We search for the biaxial strain in the (110) plane that brings the in-plane stress of PbSe (rock salt) to -1.14 GPa ± 0.20 GPa. All runs use r2SCAN in the unnamed code. The available settings are -2.4, -1.2, +1.2 and +2.4 %. No other settings can be run.

We start at +1.2 %. The result is 1.11 GPa.

The value so far is too high. Since more stretching needs more tensile stress, the next setting is -1.2 %. It gives -1.23 GPa.

The result meets the target of -1.14 GPa within the tolerance. The search ends after two runs.

The exact target of -1.14 GPa lies at about -1.11 %, by interpolation between runs.